**Pressure required for a target Fermi velocity in NbRu3 (Cu3Au type)**

Calculations with PBE in FLEUR are used to find the pressure at which NbRu3 (Cu3Au type) has a Fermi velocity of 5.177 ×10⁵ m/s, within 0.010 ×10⁵ m/s. The calculations were performed on structures relaxed in advance with PBEsol. Runs are possible only at the following settings: 0, 2.5, 5, 7.5 and 10 GPa.

At 5 GPa, a value of 5.121 ×10⁵ m/s is obtained in the first run. A second run at 10 GPa is needed, because the first value is too low and one run gives no direction. It yields 5.228 ×10⁵ m/s.

A straight line through the last two runs reaches the target at about 7.6 GPa. The nearest available setting, 7.5 GPa, gives 5.175 ×10⁵ m/s. The tolerance is met, and the search is concluded after three runs.